For ZnS (wurtzite), the isotropic strain is sought at which the shortest interatomic distance equals 2.231 Å to within 0.003 Å. The runs use LDA in the unnamed code. Calculations can be done at -3, -2.4, -1.8, -1.2, -0.6 and 0 % and at no other setting.

A first calculation at 0 % yields 2.293 Å. It is known that stretching the lattice lengthens the bonds. With the current value too high, the search continues at −0.6 %, which yields 2.279 Å. The last two runs, joined by a straight line, point to about −2.66 %. At −2.4 %, the nearest setting available, the result is 2.239 Å. By a linear estimate from the last two runs, the target lies at about −2.76 %. The next run is at −3 %, the nearest available setting, and gives 2.224 Å. Since −3 % and −2.4 % are neighbours and their results bracket 2.231 Å without either falling within the tolerance, the search stops here. Of the two, −3 % is closer, at 2.224 Å, and a straight line between them meets the target at about −2.72 %.